This search looks for a crystal with a mean nearest-neighbour distance of 2.07 Å, within 0.02 Å, among 10 crystals that contain ruthenium. The mean nearest-neighbour distance is calculated with SevenNet-l3i5 in SevenNet, one candidate at a time. The following table lists the mean atomic mass of the candidates, which is already known.

| candidate | mean atomic mass (u) |
|---|---|
| La2AlRuO6 (P4/mmm) | 50.2 |
| Sr2TaRuO6 (P4/mmm) | 55.3 |
| Co5Ru (Amm2) | 66.0 |
| AgIrRu2 (C2/m) | 125.6 |
| Al2CoRu (Heusler) | 53.5 |
| Ba2LaRuO6 (R-3) | 61.1 |
| RbScRu2O6 (I-42m) | 42.9 |
| Ru4SiGe (P-6m2) | 84.2 |
| PtRu (WC type) | 148.1 |
| NiRuGe2 (P2_1) | 76.3 |

Earlier results cover crystals that contain ruthenium. They show that a higher mean atomic mass mostly comes with a larger mean nearest-neighbour distance. The workflow uses this to pick candidates.

The search begins with AgIrRu2, which gives a mean nearest-neighbour distance of 2.69 Å. The value is too high. RbScRu2O6 is calculated next, because its mean atomic mass of 42.9 u is lower. The result is 2.08 Å. The sought crystal has been found. No further candidates are checked.